We have 11 crystals of space group Pmn2_1 and want the one whose bulk modulus is 77.66 GPa, give or take 5.00 GPa. Each candidate is calculated separately with PBE in VASP. From earlier calculations we already know the volume per atom of each candidate:

| candidate | volume per atom (Å³) |
|---|---|
| GaInSb2 | 33.164 |
| NiRuSi2 | 13.003 |
| RuAsP | 15.912 |
| Ti2PdPtSi2 | 14.951 |
| Al2SbAs | 26.713 |
| ScNbSi2 | 16.568 |
| FePCl | 15.492 |
| NiPdSi2 | 13.712 |
| Mo2AsP | 15.533 |
| AlHO2 | 7.255 |
| RuTeSe | 21.040 |

What helps in picking candidates is that, for crystals of space group Pmn2_1, earlier results mostly pair a larger volume per atom with a lower bulk modulus.

For Mo2AsP, the first one tried, the bulk modulus is 182.74 GPa. That is too high, so the next candidate should have a larger volume per atom: GaInSb2, with 33.164 Å³. It gives 40.22 GPa. A linear estimate from the last two results suggests a volume per atom of about 28.532 Å³. Among those left, Al2SbAs is closest with 26.713 Å³. Its result is 57.02 GPa. The linear estimate through the last two runs is a volume per atom near 18.787 Å³. The best match left is ScNbSi2, with 16.568 Å³, giving 138.18 GPa. Fitting a straight line to the last two results gives a volume per atom of about 24.133 Å³. The remaining candidate closest to that is RuTeSe (21.040 Å³), and it comes out at 116.71 GPa. So the search ends without a hit. Going by the results so far and the rule that guided the search, the crystal we want should have a volume per atom between 21.040 Å³ and 26.713 Å³, but none of the candidates left untried falls in that window. The closest we got was Al2SbAs's, at 57.02 GPa, after five runs.